## Matching a target density within crystals that contain carbon

We search among 9 crystals that contain carbon for a crystal with a density of 6.1 g/cm³, within 0.2 g/cm³. We calculate the density for one candidate at a time with PBEsol in VASP 6.6.1.

We list the known mean atomic mass of the candidates below.

```
candidate  structure  mean atomic mass (u)
TiTaC           Imma                  80.3
Zr6CN5          C2/m                  52.4
In4C3N         Pm-3m                  63.7
MnMoCN         P-6m2                  44.2
ZrTa4WC6        P3m1                  89.2
TaNbC          P-3m1                  95.3
ZrNbC2        P4/nmm                  52.0
TiSi4C5         Imm2                  22.0
ZrV2C3        I4/mmm                  38.2
```

Earlier results for crystals that contain carbon show that those with a higher mean atomic mass mostly have a higher density, and this guides the choice of candidates.

TiTaC comes first, with a calculated density of 10.1 g/cm³.

A lower mean atomic mass should lower the result, so we calculate MnMoCN, with 44.2 u, and find 8.0 g/cm³.

The result lies above the target, which points to TiSi4C5 with its lower mean atomic mass of 22.0 u. It yields 3.4 g/cm³.

From a straight line through the two most recent results, the target corresponds to a mean atomic mass of about 35.0 u. The closest remaining crystal is ZrV2C3 (38.2 u), with a result of 6.2 g/cm³.

The value matches the target of 6.1 g/cm³ within the tolerance, so this crystal ends the search after four runs.